## Selection among crystals that contain tungsten by band gap

Which of 15 crystals that contain tungsten has a band gap of 2.033 eV, within 0.200 eV? The band gap is calculated with HSE06@PBE in GPAW, one candidate at a time. Structural relaxation preceded the calculations and was done with r2SCAN. The search is guided by the mean atomic mass, which is known for all candidates:

| candidate | structure | mean atomic mass (u) |
|---|---|---|
| HfWO5 | I4mm | 63.19 |
| CaWO4 | I4_1/a | 47.99 |
| Ba3WO6 | Fm-3m | 69.18 |
| WMo2Sn6 | C222 | 120.89 |
| WBi2O6 | Cmce | 77.53 |
| Sr2MgWO6 | I4/m | 47.94 |
| Mg3WO6 | P2_1/c | 35.27 |
| BaWO4 | I4_1/amd | 64.19 |
| Li2WSnO6 | R3 | 41.24 |
| CaMg5W2O12 | P-1 | 36.06 |
| Sr2CdWO6 | Imm2 | 56.75 |
| Ba2WPbO6 | I4/m | 76.17 |
| W3MoO12 | I4mm | 52.47 |
| Li2ZrWO6 | R3 | 38.49 |
| WMoO6 | Cmm2 | 46.97 |

For crystals that contain tungsten, earlier results suggest that a higher mean atomic mass usually comes with a smaller band gap, so the choice follows that trend. We start with Sr2CdWO6, which gives 4.795 eV. The value is too high. Moving to a higher mean atomic mass, we calculate WBi2O6, whose mean atomic mass is 77.53 u, and obtain 1.986 eV. This crystal is the one sought, and the search ends.